Of 11 crystals that contain potassium, the aim was to identify one with an effective electron mass of 0.503 mₑ, to within 0.020 mₑ. The effective electron mass was obtained with PBE in VASP, candidate by candidate.

The band gap of each candidate was already known from earlier calculations and is listed below.

| candidate | structure | band gap (eV) |
|---|---|---|
| KLuTeSe | Pmm2 | 1.803 |
| KScHg2F8 | Cm | 1.986 |
| KTlI2 | P-3m1 | 2.972 |
| K3GaP2 | C2/c | 1.276 |
| KYS2 | R-3m | 2.356 |
| RbKAu6S4 | Cm | 1.306 |
| KLiNb2O6 | R32 | 1.893 |
| K2Li2HfTiN4 | I-42m | 2.001 |
| CsKSnCl6 | F-43m | 2.550 |
| CsKSn2I6 | P4/mmm | 0.479 |
| KNaPdH4 | I-4m2 | 2.323 |

Earlier results for crystals that contain potassium showed that those with a larger band gap mostly had a larger effective electron mass, and this guided the choice of candidates. First, K2Li2HfTiN4 was calculated, with a result of 0.727 mₑ. As the result lay above the target, K3GaP2 was taken next for its smaller band gap of 1.276 eV, and it gave 0.334 mₑ. The last two results, joined by a straight line, pointed to a band gap of about 1.588 eV. The nearest remaining candidate, KLuTeSe with 1.803 eV, gave 0.408 mₑ. Since the result was too low, the next candidate was chosen with a larger band gap. This was KScHg2F8 (1.986 eV), which gave 0.840 mₑ. A straight line through the last two results placed the target at a band gap of about 1.843 eV. Of the remaining candidates, KLiNb2O6 came nearest, with 1.893 eV, and gave 0.498 mₑ. This crystal therefore matched the target of 0.503 mₑ, and the search was complete after five runs.